## Setting the density of Si2GeSn (Cm) by strain along [100] under uniaxial stress

This search uses GFN1-xTB in tblite 0.8.0 to find out at which strain along [100] under uniaxial stress the density of Si2GeSn (Cm) comes to 4.283 g/cm³, within 0.007 g/cm³. For this, the options are -3.6, -2.4, -1.2 and 0 %, with nothing outside that list.

First up is 0 %, giving 4.162 g/cm³. -1.2 % comes next, because the value is too low and stretching a crystal usually lowers its density. This run gives 4.180 g/cm³. The last step went the right way but not far enough, so the next run goes further, to -2.4 %. It gives 4.281 g/cm³. That is within tolerance of the target, so the search stops here after three runs.